Which of 10 point defects in crystals that contain lead has a substitution energy of 2.80 eV, to within 0.10 eV? We calculate the substitution energy with PBE in CP2K, one candidate at a time. We already have the distance to the site's neighbours for each candidate from previous calculations:

```
candidate   crystal structure                                                               defect  mean distance to neighbours (Å)
Pb6Te5Se                 C2/m                                           Sb-doped, cell of 24 atoms                            3.189
SnPb3Te3Se             P4/mmm                                            P-doped, cell of 32 atoms                            3.012
PdPb2                  I4/mcm                                           Au-doped, cell of 24 atoms                            3.084
SnPbSeS                  Pmm2                                           Cl-doped, cell of 32 atoms                            3.142
Pb2TeS                   R-3m  C-doped, −1.5% biaxial strain in the (0001) plane, cell of 28 atoms                            2.729
Sr3PbO                  Pm-3m                                           Cl-doped, cell of 35 atoms                            2.904
Au2Pb             cubic Laves                                           Al-doped, cell of 24 atoms                            3.335
PbTe                rock salt                                           Se-doped, cell of 32 atoms                            3.190
PbSbS2Br                 C2/m                                            P-doped, cell of 30 atoms                            2.783
PbF2                 fluorite                                           Na-doped, cell of 24 atoms                            2.638
```

Among point defects in crystals that contain lead, a larger distance to the site's neighbours has mostly gone together with a lower substitution energy in earlier results, and we use this to choose. The first candidate is C-doped Pb2TeS, with a substitution energy of 5.45 eV. To bring the value down, we pick Au-doped PdPb2, whose distance to the site's neighbours of 3.084 Å is larger. This yields 0.25 eV. From a straight line through the last two results, the target should lie at a distance to the site's neighbours of about 2.910 Å. Among the remaining crystals, Cl-doped Sr3PbO is closest with 2.904 Å. Its result is 2.85 eV. Since the result lies within the tolerance, this is the crystal sought and no further candidates need checking.